Calculations with r2SCAN in GPAW are used to search 10 crystals that contain silicon for one with a Fermi velocity of 4.090 ×10⁵ m/s, within 0.300 ×10⁵ m/s. Only one candidate is calculated at a time. All structures used here had been relaxed beforehand, with LDA. The following table gives the known mean atomic mass of every candidate.

```
candidate	structure	mean atomic mass (u)
GaSi	NiAs type	48.90
NiMoSi	half-Heusler	60.91
GaSi	zinc blende	48.90
Si2GeC	R3m	35.20
GaSi	I-4m2	48.90
GaSi	CsCl type	48.90
CoSi2	fluorite	38.37
NiSi2	fluorite	38.29
RuSi2	fluorite	52.41
NbSi2	I4/mmm	49.69
```

The selection is guided by earlier results for crystals that contain silicon, in which a higher mean atomic mass mostly accompanies a lower Fermi velocity.

For GaSi (CsCl type), taken first, the Fermi velocity comes out as 15.816 ×10⁵ m/s. The value lies above the target. A candidate with a higher mean atomic mass is therefore needed, and NiMoSi, with 60.91 u, is calculated, giving 1.965 ×10⁵ m/s. A value below the target calls for a crystal with a lower mean atomic mass. The choice falls on RuSi2 (52.41 u), which yields 6.223 ×10⁵ m/s. On the basis of the results obtained and the rule used to guide the search, the required crystal is expected to have a mean atomic mass between 52.41 u and 60.91 u. None of the candidates not yet calculated falls within this interval. The closest value found is that of NiMoSi, 1.965 ×10⁵ m/s, and the search is therefore ended after three runs.